Problem: at which share of S replaced by Te does the lattice parameter b of WMo3Se3S5 (Pm) reach 3.360 Å, within 0.010 Å? Calculations with r2SCAN+rVV10 in VASP answer this. The calculations are restricted to the settings 0, 20, 60, 80 and 100 %.

First run: 100 %, result 3.453 Å.

The first run lies at a limit of the range, and its result is too high. Only one direction is left. The run at 80 % gives 3.403 Å.

From the last two runs, a straight line puts the target near 63 %. Taking the closest setting, 60 %, gives 3.359 Å.

The deviation from the target 3.360 Å is within the tolerance. The search ends here.